At which pressure does the entropy at 298 K of AuSb2 (Pa-3) reach 44.2 J/(K·mol of atoms), within 0.2 J/(K·mol of atoms)? Calculations with PET-OMAD-S in UPET are used to answer this. Calculations are available at 0, 2, 4 and 8 GPa and at no other settings.

Starting at 0 GPa gives a value of 44.7 J/(K·mol of atoms). The first run was placed at one end of the range of settings, and its result came out too high. Only settings on one side are left to try, so the search moves to 4 GPa, which gives 43.2 J/(K·mol of atoms).

Drawing a straight line through the two latest points, one expects the target at roughly 1.3 GPa. At 2 GPa, the nearest setting available, the calculation gives 43.9 J/(K·mol of atoms). The neighbouring settings 0 GPa and 2 GPa bracket the target of 44.2 J/(K·mol of atoms), yet neither result lies within the tolerance. The closer of the two is 2 GPa, with 43.9 J/(K·mol of atoms). A straight line between the two results reaches the target at about 1.2 GPa.